We require a crystal, from 8 crystals that contain silicon, whose elastic constant C13 is 38.4 GPa (tolerance 5.0 GPa). Each candidate is calculated in turn with UPET at the PET-OMAD-S level.

The formation energy of each candidate is known from earlier calculations and is listed below.

| candidate | structure | formation energy (eV/atom) |
|---|---|---|
| Ir3Si2 | P-3m1 | -0.641 |
| SiSnS4 | I-4 | -0.507 |
| Ti2Ta3Si2C3 | R3m | -0.691 |
| LaMg3Si2 | P6/mmm | -0.183 |
| LuRu2Si2 | I4/mmm | -0.851 |
| Si3Ge3SnC | P3m1 | 0.203 |
| SrCd2Si2 | I4/mmm | -0.272 |
| Hf3Si3N8 | R-3m | -1.210 |

Past results for crystals that contain silicon suggest that a higher formation energy mostly means a lower elastic constant C13, and this is used to guide the search.

First candidate: Ir3Si2, giving an elastic constant C13 of 192.4 GPa. The value exceeds the target. We therefore moved to Si3Ge3SnC, whose formation energy is higher at 0.203 eV/atom, and obtained 39.8 GPa. That matches the target of 38.4 GPa, so this is the crystal being looked for.